**Selection by formation energy among crystals that contain manganese**

The aim is to find which of 10 crystals that contain manganese has a formation energy of −0.3551 eV/atom, within 0.0300 eV/atom. The formation energy is calculated for one candidate at a time with LDA in SIESTA 5.4.2.

For each candidate, the mean nearest-neighbour distance has been determined in earlier calculations:

| candidate | structure | mean nearest-neighbour distance (Å) |
|---|---|---|
| MnFe2Co | P4/mmm | 2.39 |
| MgMnTe2 | P3m1 | 2.70 |
| MnZn2O3 | Imm2 | 1.95 |
| VMnPN | Cc | 1.98 |
| VMnBi2Br2 | Pm | 2.59 |
| MnAg2SnS4 | I-42m | 2.35 |
| MnHgTeSe | P3m1 | 2.58 |
| MnFe3 | P-6m2 | 2.37 |
| Mn2TeSe | P-6m2 | 2.62 |
| BaMnPb2 | I4/mmm | 3.02 |

Among crystals that contain manganese, earlier calculations indicate that those with a larger mean nearest-neighbour distance generally also have a higher formation energy, and the selection was made on this basis.

The first calculation, for VMnPN, yields a formation energy of −0.8594 eV/atom. Since the result is too low, MnAg2SnS4 is chosen next for its larger mean nearest-neighbour distance of 2.35 Å. Its calculated value is −0.3579 eV/atom. Its value lies within the tolerance, and it is thus the crystal sought.